Using PBE in Quantum ESPRESSO, we calculate the effective electron mass of RbPbBr3 (cubic perovskite) at several settings of the pressure, looking for the one that gives 0.130 mₑ within 0.005 mₑ. Runs are available at 0, 2, 4 and 6 GPa and at no other settings.

We start at 0 GPa and get 0.222 mₑ. The value from the first run, made at the end of the range, is too high. The remaining settings all lie on one side, so 4 GPa comes next. It yields 0.159 mₑ. A straight line through the last two runs reaches the target at about 5.8 GPa. The nearest available setting is 6 GPa, which gives 0.131 mₑ. We are now close enough to the target of 0.130 mₑ, and the search is complete after three runs.